Search over strain along [001] under uniaxial stress for a target volume per atom in ZnC2S4 (P2_1/c)

This search looks for the strain along [001] under uniaxial stress that brings the volume per atom of ZnC2S4 (P2_1/c) to 18.33 Å³ within 0.01 Å³. All runs use r2SCAN+D3(BJ) in VASP 6.6.1. The available settings were limited to -1.5, -1, -0.5 and 0 %.

Starting at 0 %, the calculation gives 18.42 Å³.

With the value too high, the choice of the next setting follows from the fact that stretching a crystal usually gives it more volume. It is -1 %, with a result of 18.33 Å³. That result lies close enough to 18.33 Å³, so no further run is needed.